Search among crystals that contain germanium for a given band gap

The task is to find which of 9 crystals that contain germanium has a band gap of 5.220 eV, within 0.200 eV. Single-candidate runs with HSE06@PBE in GPAW 26.7.0 are used. All structures had been relaxed with r2SCAN before these calculations.

Candidates and their known mean atomic mass:

```
candidate           structure  mean atomic mass (u)
Si8Ge3Sn                   C2                 46.77
Mg2Ge2SeC2S              Fmm2                 41.12
SiGe3O8                  P2/m                 31.16
GeTe                 P6_3/mmc                100.11
SrGeTeS6                 P312                 53.36
MgGeAs2                 I-42d                 61.69
Al4GeO8                  C2/m                 23.73
Ag2GePbO4               P-6m2                 69.95
CsGeCl3      cubic perovskite                 62.38
```

Trend for crystals that contain germanium from earlier results: higher mean atomic mass, mostly smaller band gap. The search follows this trend. The first candidate is CsGeCl3. Its band gap comes out as 1.393 eV. The result is too low. Al4GeO8, with a lower mean atomic mass of 23.73 u, follows and gives 5.909 eV. A straight line through the previous two results gives a mean atomic mass of about 29.63 u for the target. Next is SiGe3O8 (31.16 u), the nearest remaining, with 4.243 eV. Search ended without a match. From the results obtained and the search rule, the wanted crystal should have a mean atomic mass between 23.73 u and 31.16 u. No untried candidate falls in this interval. Closest result: Al4GeO8, with 5.909 eV.